Which biaxial strain in the (001) plane gives IrWO5 (Amm2) a mean nearest-neighbour distance of 1.936 Å, within 0.001 Å? This is found by calculation, with MACE-MPA-0 in MACE. No setting other than -0.8, 0, +0.8 and +1.6 % can be run.

The search begins at 0 %, which gives 1.917 Å. So far the result is too low. It is known that stretching a crystal usually moves its atoms apart. The search therefore moves to +1.6 %, which gives 1.936 Å. This lies close enough to the target of 1.936 Å, and the search stops after two runs.